# Screening sheets that contain bismuth for a target effective electron mass

Among 8 sheets that contain bismuth, which one has an effective electron mass of 0.432 mₑ, to within 0.003 mₑ? Candidates are calculated one after the other with GLLB-SC in GPAW. The atomic positions and cell parameters were fixed at the result of a preceding relaxation with PBEsol. The following table gives the minimum direct gap of each candidate, taken from previous calculations.

| candidate | minimum direct gap (eV) |
|---|---|
| Bi2Sb2Te2SeS3 | 1.6 |
| BiSb3S6 | 1.7 |
| GeSnBi4S8 | 1.5 |
| BiSb3Te6 | 1.5 |
| GeSnBi4Se8 | 1.4 |
| GeSnBi4Te8 | 1.5 |
| BiSb3Se6 | 1.5 |
| LiBiBr4 | 4.6 |

In earlier results for sheets that contain bismuth, those with a larger minimum direct gap have mostly shown a larger effective electron mass. The search makes use of this relation when selecting candidates.

The first candidate is Bi2Sb2Te2SeS3, whose effective electron mass comes out as 0.187 mₑ. Since the result falls short of the target, the next candidate should have a larger minimum direct gap. LiBiBr4, at 4.6 eV, is selected and yields 0.432 mₑ. This crystal meets the criterion, and no further candidates need to be examined.